# Search for the pressure that gives MgF2 (rutile) a target width of the top valence band

The question is at which pressure the width of the top valence band of MgF2 (rutile) reaches 0.76 eV, within 0.01 eV. Calculations with PBE in the unnamed plane-wave code answer it. Calculations can be performed at -2, -1, 0, 3, 7, 15, 30, 50 and 100 GPa and at no other setting.

The first setting is 0 GPa. It yields 0.80 eV.

The result lies above the target. The direction of change is not yet known. A second run follows at -2 GPa. It gives 0.77 eV. The condition is fulfilled. No further runs are needed.